It is to be determined at which thickness of a film with (10-10) faces the minimum direct gap of CdS (wurtzite) is 1.32 eV, with a tolerance of 0.03 eV. PBEsol calculations in GPAW are used for this. The choice of setting is confined to 3.6, 7.1, 10.7 and 14.3 Å, as runs cannot be performed anywhere else.

A first run was made at 7.1 Å, giving 1.57 eV. The result is too high. Since one run does not show which way to go, a second run was made at 3.6 Å, giving 1.96 eV. Since the last step moved away from the target, a run on the other side, at 10.7 Å, was made and gave 1.42 eV. The direction of the last step was correct, but it did not go far enough. At 14.3 Å, further on, 1.32 eV was obtained. The value is accepted, since it falls within the tolerance of the target. The search ends after four runs.

All completed runs are given in the following table, listed in the order in which they were made.

```
thickness (Å)  minimum direct gap (eV)
7.1                               1.57
3.6                               1.96
10.7                              1.42
14.3                              1.32
```